## Selection from crystals that contain arsenic by effective electron mass

Which of 8 crystals that contain arsenic has an effective electron mass of 0.177 mₑ, within 0.040 mₑ? To answer this, the effective electron mass was calculated for one candidate at a time with r2SCAN in VASP. Before these calculations, the structures had been relaxed with PBE+D3(BJ).

Each candidate's band gap has been obtained in earlier calculations. The values are summarised in the following table.

| candidate | band gap (eV) |
|---|---|
| SbAsSe3 (R3m) | 0.36 |
| GaB3AsN3 (Cm) | 0.60 |
| AsPI4N2 (Cm) | 1.47 |
| BiAsF10 (P4/m) | 2.71 |
| MoAsF (R3m) | 1.29 |
| ZrAsBr (P3m1) | 1.58 |
| Sb2AsPO8 (Pm) | 3.41 |
| SbAsTe2S (R3m) | 0.38 |

Earlier results for crystals that contain arsenic show that those with a larger band gap mostly have a larger effective electron mass. This trend guided the choice of candidates.

Calculation starts with ZrAsBr, which gives 0.866 mₑ.

The value lies above the target. The search therefore moves to SbAsSe3, whose band gap of 0.36 eV is smaller, and obtains 0.175 mₑ.

Hence this crystal is the one being looked for, and no further candidates need to be examined.